**Finding a target density among crystals that contain iodine**

The goal here is to find, among 8 crystals that contain iodine, one with a density of 5.062 g/cm³, within 0.040 g/cm³. Candidates were calculated one after another with revPBE+D3 in SIESTA. For each candidate the mean atomic mass is already known. It is listed here.

| candidate | mean atomic mass (u) |
|---|---|
| MgHgI4 (P2_1/m) | 122.08 |
| Cd2AsI (P3m1) | 106.66 |
| Sr2IBrCl2 (R3m) | 75.49 |
| LaI3 (P6_3/m) | 129.90 |
| MgI2 (R-3m) | 92.70 |
| MgCdI4 (P2_1/m) | 107.39 |
| Mg2CdHgI8 (Pm) | 114.73 |
| BiI (C2/m) | 167.94 |

Earlier results for crystals that contain iodine show that those with a higher mean atomic mass mostly have a higher density. This guides the choice of the next candidate. A first calculation for MgCdI4 yields a density of 4.413 g/cm³. Since the value is too low, the next candidate should have a higher mean atomic mass. That is LaI3, at 129.90 u, and it yields 5.490 g/cm³. A straight line through the last two results puts the target at a mean atomic mass of about 120.95 u. Of the crystals left, MgHgI4 comes nearest (122.08 u), and it gives 5.035 g/cm³. That settles it. This crystal is the one looked for, after three runs in total.